Setting the biaxial strain in the (100) plane to obtain a given density for YSc4Al2N7 (I4mm)

The aim is to find the biaxial strain in the (100) plane that brings the density of YSc4Al2N7 (I4mm) to 4.44 g/cm³ within 0.01 g/cm³. We calculate this with PBE in VASP. We compute this quantity only at -2.4, -1.6, -0.8 and 0 %.

The first run, at -2.4 %, gives 4.55 g/cm³. Because stretching a crystal usually lowers its density and the present value is too high, we choose -1.6 % as the next setting. It gives 4.49 g/cm³. A straight line through the last two runs reaches the target at about -0.93 %. The nearest available setting, -0.8 %, gives 4.44 g/cm³. With this value inside the tolerance around the target of 4.44 g/cm³, the search concludes.